I look among 9 crystals that contain manganese for one with a degree of spin polarisation near the Fermi level of 46.70 %, within 2.00 %. Each candidate is calculated separately with LDA in FLEUR. The mean atomic mass of each candidate is already known and listed below.

| candidate | mean atomic mass (u) |
|---|---|
| MnFeNi4Pt2 (Pmmm) | 91.96 |
| Ta2MnFe (P4/mmm) | 118.17 |
| ScMn2CrN (P4/mmm) | 44.17 |
| TaMnAlRu (F-43m) | 90.98 |
| MnCrGe2 (Heusler) | 63.05 |
| Mn6ZnGeC2 (P4/mmm) | 49.17 |
| MnCoNi3Pt3 (P-4m2) | 109.40 |
| Mn2CrGaN (P4/mmm) | 49.12 |
| Mn2Fe5Co3 (P4/mmm) | 56.59 |

To pick candidates, I rely on what earlier results show for crystals that contain manganese: those with a higher mean atomic mass mostly have a higher degree of spin polarisation near the Fermi level.

Starting with ScMn2CrN, I find 0.30 %. The result is below the target. I therefore choose Ta2MnFe, with a higher mean atomic mass of 118.17 u, and get 45.70 %. So this crystal is the one I wanted, and I stop here.